A target Debye temperature among crystals of three elements

Which of 14 crystals of three elements has a Debye temperature of 515 K, to within 20 K? The Debye temperature is calculated with vdW-DF-C09 in SIESTA 5.4.2, one candidate at a time.

The mean nearest-neighbour distance of every candidate is already known from earlier calculations. The values are these.

| candidate | structure | mean nearest-neighbour distance (Å) |
|---|---|---|
| ZrNF | half-Heusler | 2.24 |
| GaInTe5 | I-4 | 2.77 |
| Sr3SiO | Pm-3m | 2.70 |
| In2PN | P-4m2 | 2.32 |
| YGaO3 | cubic perovskite | 2.06 |
| Ni2CN | P4/mmm | 2.01 |
| Ba3Al2Pb2 | Immm | 3.09 |
| SrGa2P2 | P6_3/mmc | 2.57 |
| Cs2BrF | P4/mbm | 3.03 |
| PbTiO3 | cubic perovskite | 2.13 |
| GaAlSb2 | R3m | 2.67 |
| RbTlH2 | P4/mmm | 2.96 |
| Cs2HgSe | Heusler | 3.60 |
| YHfNi4 | F-43m | 2.58 |

For crystals of three elements, earlier results link a larger mean nearest-neighbour distance with a lower Debye temperature in most cases. That trend steers the choice of candidate. Starting with GaAlSb2, the result is 265 K. The result falls short. Choosing a smaller mean nearest-neighbour distance leads to YGaO3 (2.06 Å), which gives 625 K. Linear estimate from the last two results: a mean nearest-neighbour distance of about 2.25 Å. The closest remaining candidate is ZrNF, at 2.24 Å. It gives 512 K. This crystal is the one sought. The search is complete after three runs.